### Films with (110) faces that contain ruthenium: locating a crystal with a prescribed work function

To identify a crystal with a work function of 3.924 eV (tolerance 0.030 eV) among 11 films with (110) faces that contain ruthenium, PBEsol calculations were run in VASP for one candidate at a time.

The table below gives the mean nearest-neighbour distance for each candidate, as obtained in previous calculations.

```
candidate        crystal structure                     film  mean nearest-neighbour distance (Å)
AlCoAgRu(110)                    –   8 Å, Ru at the surface                                 2.51
AlRu(110)                CsCl type                   12.6 Å                                 2.57
HfRu(110)                CsCl type                    9.1 Å                                 2.70
Rh4Ru(110)                       –  13 Å, Ru at the surface                                 2.59
TiNbRu2(110)               Heusler                    6.6 Å                                 2.62
Zr5Pt2Ru3(110)                   –  11 Å, Pt at the surface                                 2.77
Co3Ni2Ru(110)                 Pmmm                    6.1 Å                                 2.43
TiTaRu2(110)               Heusler                    6.6 Å                                 2.62
Al4CoPtRu2(110)             P4/mmm                    8.4 Å                                 2.50
MgZrInRu(110)                 P4mm                    9.3 Å                                 2.73
ScTaFeRu(110)                 P4mm                    6.6 Å                                 2.58
```

Candidates were selected using the trend found earlier for films with (110) faces that contain ruthenium: a larger mean nearest-neighbour distance mostly came with a smaller work function. A first calculation for ScTaFeRu(110) yielded a work function of 4.368 eV. The result was too high, so a crystal with a larger mean nearest-neighbour distance was chosen next: HfRu(110), with a mean nearest-neighbour distance of 2.70 Å. It gave 4.486 eV. Contrary to the expected trend, HfRu(110) gave a value further from the target, which showed that the mean nearest-neighbour distance was not the sole factor. The search was continued. As the last result was too high, the search moved to a larger mean nearest-neighbour distance and took Zr5Pt2Ru3(110) (2.77 Å), giving 3.934 eV. This crystal met the requirement, and the search ended after three runs.